To find where the band gap of CrW2MoO12 (Imm2) comes to 0.197 eV, within 0.008 eV, we vary the pressure and calculate each setting with PBEsol in SIESTA. Only the settings 0, 4, 8 and 16 GPa are available for calculation.

The search opens at 0 GPa with a result of 0.308 eV.

The search starts at an extreme setting, and the value there is too high. That leaves only one direction to go. Setting 4 GPa comes next and yields 0.254 eV.

A linear estimate from the last two results points to about 8.2 GPa. We run the closest setting, 8 GPa, and get 0.199 eV.

This one is within the tolerance, and the search finishes.